At which share of Hf replaced by Zr does the band gap of HfO2 (Pca2_1) come to 3.79 eV, within 0.01 eV? This was determined from PBEsol calculations in SIESTA. Apart from 0, 25, 50, 75 and 100 %, no settings are accessible to the runs.

The first run, at 100 %, gives 3.76 eV. A result that is too low at the edge of the range leaves only one direction open. Accordingly, 50 % was chosen next, giving 3.82 eV. The linear estimate based on the last two points is about 75 %. Since 75 % is the nearest setting that can be used, it was run next and yields 3.79 eV. With this, the tolerance is satisfied and the search was stopped.